Goal: among 11 crystals of space group R-3m, find one whose maximum zone-centre phonon frequency without LO shift is 279.7 cm⁻¹ within 30.0 cm⁻¹. Calculations use MACE-MPA-0 in MACE, one crystal at a time. The table lists the known mean atomic mass of every candidate.

| candidate | mean atomic mass (u) |
|---|---|
| MgPb6Se7 | 130.02 |
| RuMo | 98.51 |
| Cs4TiSnI12 | 123.39 |
| B6Sb | 26.66 |
| BaCaC2O6 | 29.74 |
| CaAg4As2 | 88.77 |
| Mg2ScAl3O8 | 21.61 |
| CdPbTe2 | 143.70 |
| Hf2BO | 95.95 |
| LiLuO2 | 53.48 |
| Ga2In3N5 | 55.39 |

We use a trend from earlier results for crystals of space group R-3m: where the mean atomic mass is higher, the maximum zone-centre phonon frequency without LO shift is mostly lower. First candidate: RuMo, with 60.9 cm⁻¹. Below target. CaAg4As2 has a lower mean atomic mass, 88.77 u, and gives 147.2 cm⁻¹. The value is below the target. We move to a lower mean atomic mass and try Ga2In3N5 (55.39 u), which gives 517.6 cm⁻¹. Across three runs, the search did not reach its goal. The data and the guiding rule place the wanted mean atomic mass between 55.39 u and 88.77 u. There is no untried candidate in that interval. The nearest value was 147.2 cm⁻¹, for CaAg4As2.